To find the share of Te replaced by Se that gives TiSn3Te4S4 (C2/m) a Young's modulus of 51.33 GPa within 0.70 GPa, I ran PET-OMAD-S calculations in UPET 0.3.1. Settings other than 25, 50, 75 and 100 % cannot be run.

The first run, at 100 %, gives 55.92 GPa.

With the first run at the limit of the range giving a value that was too high, every remaining setting lies on one side of it. Next in line was 75 %, which gave 51.18 GPa.

At 75 % the result, 51.18 GPa, meets the target of 51.33 GPa. That took two runs.